So for ScAlGaInO6 (Cm), we're looking for the strain along [010] under uniaxial stress where the band gap comes out at 2.45 eV, within 0.01 eV. The runs are PBEsol, done in VASP 6.6.1. We can't pick any setting we like. We can run at -1.5, 0, +1.5 and +3 %, and only there.

At 0 %, the result is 2.47 eV. That's our starting point. We're above the target. Which way to move? One run can't say. So we try +3 %, and get 2.34 eV.

The target is caught between 0 % and +3 %. We go to +1.5 %, between the two, and get 2.41 eV. So the search ends without a match. The target is 2.45 eV. It sits between 0 % and +1.5 %. There is no setting between those two. The best we have is 0 %, which gives 2.47 eV. A linear estimate puts the target at about +0.5 %.